Our target is a band gap of 1.88 eV, within 0.20 eV, among 12 crystals of 5 elements. The band gap is calculated one crystal at a time with TPSS in VASP. The geometries come from an earlier relaxation with PBEsol. For each candidate we already know the mean atomic mass, shown in the table below.

| candidate | mean atomic mass (u) |
|---|---|
| Mg4SiGe2SnO12 (P1) | 29.1 |
| ZrHfGeSnO8 (I-4) | 49.1 |
| BaSrFeBiO6 (F-43m) | 58.6 |
| BaSrVGaO6 (F-43m) | 44.2 |
| Ti2TaVSi6Ge2 (C2) | 53.4 |
| Y3ScGaInN6 (Cm) | 48.4 |
| La2YScBe4O10 (P1) | 33.8 |
| Sc6Al3Ga2BN12 (P31m) | 27.9 |
| HfTiVWO8 (P2) | 49.1 |
| YAl3Ga3InN8 (Pm) | 37.9 |
| Rb2BaMgP2O8 (P-3m1) | 37.3 |
| MgCuGeSnO6 (R3) | 37.5 |

Earlier results for crystals of 5 elements show that those with a higher mean atomic mass mostly have a smaller band gap. We use this to guide the choice. The first candidate is Y3ScGaInN6, and its band gap comes out as 0.94 eV. That is too low, so next we take a crystal with a lower mean atomic mass: BaSrVGaO6, whose mean atomic mass is 44.2 u. It gives 1.53 eV. Since the result is below the target, we pick YAl3Ga3InN8, with a lower mean atomic mass of 37.9 u. Result: 1.87 eV. This is the crystal we were looking for, found after three runs.